### Which of the crystals that contain selenium has the density we want?

The search here runs through 11 crystals that contain selenium, looking for a density of 8.6 g/cm³ within 0.1 g/cm³. Each candidate is calculated in turn with PBEsol, using the unnamed plane-wave code.

Known values of mean atomic mass for all candidates are collected below.

| candidate | mean atomic mass (u) |
|---|---|
| As2Se (P1) | 76.3 |
| As2Se (I4_1/amd) | 76.3 |
| PbSe (Cmcm) | 143.1 |
| Nb4GaSe8 (F-43m) | 82.5 |
| CuBiSeO (P4/nmm) | 91.9 |
| Ta4GaSe8 (F-43m) | 109.6 |
| WSe2 (P6_3/mmc) | 113.9 |
| PbSe (WC type) | 143.1 |
| FeAgSe2 (R-3m) | 80.4 |
| InSe (P2/m) | 96.9 |
| Tl2HgSiSe4 (I-42m) | 119.2 |

Among crystals that contain selenium, a higher mean atomic mass has mostly gone together with a higher density in earlier results, and that pattern guides the search. The first candidate is InSe, and its density comes out as 6.2 g/cm³. Since the value is below the target, PbSe (Cmcm) follows, its mean atomic mass of 143.1 u being higher. It returns 8.6 g/cm³. This is the crystal the search was looking for, found after two runs.